**Tuning the density of Fe2O3 (R-3c) by biaxial strain in the (0001) plane**

The aim is to determine at which biaxial strain in the (0001) plane the density of Fe2O3 (R-3c) reaches 6.50 g/cm³, within 0.01 g/cm³. This is addressed with calculations at the PBEsol level in VASP. Calculations are available only at -4.5, -3, -1.5 and 0 %.

The search begins at 0 %, where the result is 6.26 g/cm³.

So far the result is too low. It is known that stretching a crystal usually lowers its density. The search therefore moves to -1.5 %, and the result there is 6.34 g/cm³.

On a linear estimate from the last two points, the target would be met at about -4.5 %. A run at -4.5 %, the nearest setting available, gives 6.50 g/cm³.

This satisfies the tolerance. The search therefore ends, having required three runs in total.

A complete list of the runs, in the order in which they were made, is given in the table below.

| strain (%) | density (g/cm³) |
|---|---|
| 0 | 6.26 |
| -1.5 | 6.34 |
| -4.5 | 6.50 |